The aim is to find, among 12 crystals of space group C2, a crystal whose minimum direct gap is 4.8 eV within 0.2 eV. Each candidate is calculated in turn with PBE in ABINIT.

From earlier calculations, the volume per atom of every candidate is already known.

| candidate | volume per atom (Å³) |
|---|---|
| Mg2Te3C2O3 | 24.4 |
| Ti2GeO6 | 18.2 |
| SiO2 | 17.5 |
| TiGe2O6 | 16.1 |
| Mg2Se3C2O3 | 20.6 |
| TiSi2O6 | 15.3 |
| Si2GeO6 | 13.6 |
| TeSe5 | 29.4 |
| Mg2C2S3O3 | 18.6 |
| Zr2GeO6 | 21.7 |
| HfSi2O6 | 16.2 |
| ZrSi2O6 | 16.3 |

The choice rests on earlier results for crystals of space group C2, in which a larger volume per atom mostly comes with a smaller minimum direct gap.

The search starts with TiSi2O6, which gives 4.3 eV. Since the value is too low, Si2GeO6 follows, with its smaller volume per atom of 13.6 Å³. The result is 4.8 eV. This crystal is the one that was looked for, so the search ends here.